Problem: at which biaxial strain in the (0001) plane does the minimum direct gap of Ca3SnI8 (P3m1) reach 2.15 eV, within 0.01 eV? We answer this with rev-vdW-DF2 calculations in Quantum ESPRESSO 7.5. Calculations are available only at the following settings: -1, -0.5, 0, +0.5 and +1 %.

A first calculation at 0 % returns 2.17 eV. The value is too high, but one result does not show the direction. A second run at +1 % gives 2.12 eV. Next, a straight line through the two latest points suggests about +0.40 %. The nearest available choice, +0.5 %, yields 2.14 eV. Since this result is within the tolerance of the target, no further run is needed.